Task: find which of 13 crystals of space group Fmm2 had an effective electron mass of 0.62 mₑ, within 0.03 mₑ. The effective electron mass was calculated with r2SCAN in GPAW 26.7.0, one candidate at a time. Known from previous calculations, the band gap of the candidates was as follows.

```
candidate      band gap (eV)
Si9GeSn2               0.371
Cs2SiCl3F3             5.325
Mg2Ge2SeC2S            0.776
Rb2Pt3Se2S2            1.427
Si3CO8                 6.048
HfSi2SnO8              4.160
Cs2Tl2Br3Cl3           0.862
Si3GeO8                5.559
ZnAg2GeSe2S2           0.411
ZrSi3O8                5.423
Si3SnO8                4.272
Al2GaInSb2As2          0.614
Pb4TeSeS2              0.753
```

Earlier results for crystals of space group Fmm2 showed that those with a larger band gap mostly had a larger effective electron mass. This guided the choice of candidates.

First candidate: Cs2SiCl3F3. Its effective electron mass came out as 0.56 mₑ.

Since the value was too low, the next candidate needed a larger band gap. Si3GeO8, at 5.559 eV, was run and gave 0.62 mₑ.

Its result lay within the tolerance, so this was the crystal looked for. The search ended after two runs.